The longitudinal speed of sound of crystals that contain fluorine and the choice of a candidate

This search covers 12 crystals that contain fluorine. The target is a longitudinal speed of sound of 3.75 km/s, within 0.09 km/s, calculated with PET-MAD-S 1.6 in UPET for one candidate at a time. Known values of the mean atomic mass for the candidates are as follows.

| candidate | structure | mean atomic mass (u) |
|---|---|---|
| CsK3F4 | Pm-3m | 40.77 |
| Ca2MgF6 | P-3m1 | 24.27 |
| CaIF | P4/nmm | 61.99 |
| Na4H3F | Pm-3m | 14.25 |
| CuPbPF | P4/mmm | 80.18 |
| CsKClF | P4/mmm | 56.61 |
| Na3LuF6 | P2_1/c | 35.79 |
| NaTlGeF6 | F-43m | 46.00 |
| HfTeF2 | P4/mmm | 86.02 |
| CsMgF3 | cubic perovskite | 42.84 |
| Na3YF6 | P2_1/c | 27.19 |
| Cu2NF | P-4m2 | 40.02 |

For crystals that contain fluorine, previous results indicate that the longitudinal speed of sound is mostly lower where the mean atomic mass is higher. Candidates are chosen accordingly.

For the first candidate, Cu2NF, the longitudinal speed of sound is found to be 4.67 km/s. Since the result is too high, CaIF is chosen next for its higher mean atomic mass of 61.99 u. The result is 3.77 km/s. This lies within the tolerance of the target, and the crystal is the one looked for. The search ends after two runs.